This section identifies which of 14 crystals of space group Cm reaches a Young's modulus of 226 GPa to within 7 GPa. Each candidate is calculated in turn with PET-MAD-S 1.6+D3(BJ) in UPET. Earlier calculations give the mean nearest-neighbour distance for every candidate, as listed in the following table.

```
candidate    mean nearest-neighbour distance (Å)
TiPt2Se4S2                                 2.438
W2SnSe2S4                                  2.461
W2MoSe2S4                                  2.429
In6TeSe2S3                                 2.603
GaInSb2                                    2.696
In3TeSeS                                   2.620
BiSbTe2Se                                  2.922
HfTi2Si3C6                                 1.928
ScBi2SbTe6                                 2.969
Ga3In3Sb2N4                                2.126
Sc4AlGa3N8                                 2.136
Ga3Se2S                                    2.402
Al3As2P                                    2.399
Al2Ga2InSb5                                2.664
```

Among crystals of space group Cm, a larger mean nearest-neighbour distance mostly goes with a lower Young's modulus, according to earlier results. The search uses this trend.

The calculation begins with Ga3In3Sb2N4 and yields 77 GPa. Being below the target, the result calls for a smaller mean nearest-neighbour distance. The next candidate, HfTi2Si3C6 at 1.928 Å, gives 223 GPa. This matches the target of 226 GPa, so the search ends with this crystal.